Among 10 crystals that contain magnesium, we looked for one with a band gap of 1.290 eV, within 0.300 eV. The band gap was calculated with HSE03 in VASP, candidate by candidate. We did not relax the structures here. That had been done earlier with PBEsol.

The mean atomic mass did not need calculating. It was known for all candidates, as follows.

\begin{tabular}{lrr}
\hline
candidate & structure & mean atomic mass (u) \\
\hline
MgCd3O4 & P-43m & 53 \\
Mg3HgTe3S & P3m1 & 86 \\
RbMgF3 & cubic perovskite & 33 \\
MgZnO2 & P4/mmm & 30 \\
KMgF3 & cubic perovskite & 24 \\
MgCdO2 & P-4m2 & 42 \\
Mg2Cd4Te3Se3 & P3m1 & 93 \\
Mg8Se3S5 & P3m1 & 37 \\
MgZnCdS3 & P3m1 & 50 \\
MgZnBi4O12 & Pm & 62 \\
\hline
\end{tabular}

Earlier results for crystals that contain magnesium showed a pattern. Those with a higher mean atomic mass mostly had a smaller band gap. This guided the choice. First came RbMgF3. Its band gap was 9.308 eV. Too high. The next candidate needed a higher mean atomic mass. Mg2Cd4Te3Se3 had 93 u and gave 1.169 eV. This was the one. It met the target of 1.290 eV, and the search ended after two runs.